This search concerns Sr4Se3S (R-3m) and its uniaxial stress. The target is 0.65 GPa, with a tolerance of 0.06 GPa. The setting to vary is the strain along [11-20] under uniaxial stress, and the runs use PBE in VASP 6.6.1. Runs can be carried out at -1, -0.5, +0.5 and +1 % and at no other settings.

The first setting tried is −1 %. The calculation gives −0.64 GPa.
The last value was too low. It is known that more stretching needs more tensile stress. We therefore try −0.5 %. With this setting the result is −0.32 GPa.
A straight line through the two latest runs suggests about +1.02 %. The run is made at +1 %, the closest available setting. It gives 0.62 GPa.
This is within the tolerance of the target. The search stops here.